Calculations with PBEsol in the unnamed code are made one candidate at a time to find which of 13 crystals that contain niobium has a density of 5.678 g/cm³, within 0.300 g/cm³. The table below gives the known mean atomic mass of each candidate.

| candidate | structure | mean atomic mass (u) |
|---|---|---|
| TaNb2Co3 | Cm | 90.6 |
| TiNb2Ru3 | P4/mmm | 89.5 |
| Nb2CN | P-6m2 | 53.0 |
| K3Ta2NbSe9 | P4/mmm | 85.5 |
| NbSiAs | P4/nmm | 65.3 |
| Sr2NbAlO6 | Fm-3m | 39.1 |
| Hf2NbN3 | P-3m1 | 82.0 |
| NbMoN2 | Pmm2 | 54.2 |
| ZrNbC2 | R-3m | 52.0 |
| Nb3Co6PtW3 | Cm | 106.1 |
| Li4Ti3Nb | Im-3m | 33.0 |
| Li2NbSbO6 | P4/m | 32.5 |
| TiNb2 | CdI2 type | 77.9 |

In earlier results for crystals that contain niobium, the density is mostly higher when the mean atomic mass is higher. This relation is used to select the next candidate.

The search starts with NbMoN2, which gives 8.776 g/cm³.

Since the value exceeds the target, a crystal with a lower mean atomic mass is chosen next. This is Li2NbSbO6, at 32.5 u, which gives 4.806 g/cm³.

A linear estimate based on the last two results points to a mean atomic mass of about 37.3 u, and Sr2NbAlO6, the nearest remaining candidate at 39.1 u, yields 5.549 g/cm³.

The search ends here, since this crystal meets the target within the tolerance.